This search goes through 15 crystals that contain cadmium, one at a time, until one shows a mean nearest-neighbour distance of 2.782 Å within 0.040 Å. Method: LDA in the unnamed plane-wave code. For guidance, the known mean atomic mass of all candidates:

```
candidate            mean atomic mass (u)
Cd2Pb2Se3S (I4/mmm)                113.52
MgCdO2 (I-42d)                      42.18
Mg3Cd5Te6Se2 (R3m)                  97.41
Be5CdO6 (Cm)                        21.12
Zn3BeCd4S8 (Pm)                     56.95
Cd2HgSeS2 (Cm)                      94.75
MgCdS2 (P3m1)                       50.21
MgCdSe2 (I-42d)                     73.66
MgZnCdTe3 (Imm2)                    97.48
MgZn4CdSe6 (P3m1)                   72.67
Al3Cd (P-6m2)                       48.34
Mg3Cd4 (C2/m)                       74.65
CdPbTe2 (R-3m)                     143.70
CdPbSeS (I-4m2)                    107.66
ZnCd2Te2Se (Imm2)                  104.06
```

Guide for the choice: in earlier results for crystals that contain cadmium, mean atomic mass and mean nearest-neighbour distance mostly rise together, a higher mean atomic mass with a larger mean nearest-neighbour distance.

1. Starting with Zn3BeCd4S8: 2.292 Å.
2. That is below the target, so the next candidate should have a higher mean atomic mass: MgZnCdTe3, whose mean atomic mass is 97.48 u. It gives 2.686 Å.
3. A linear estimate from the last two results points to a mean atomic mass near 107.36 u. The closest remaining candidate is CdPbSeS, at 107.66 u, which gives 2.795 Å.

That matches the target of 2.782 Å within the tolerance. Search done after three runs.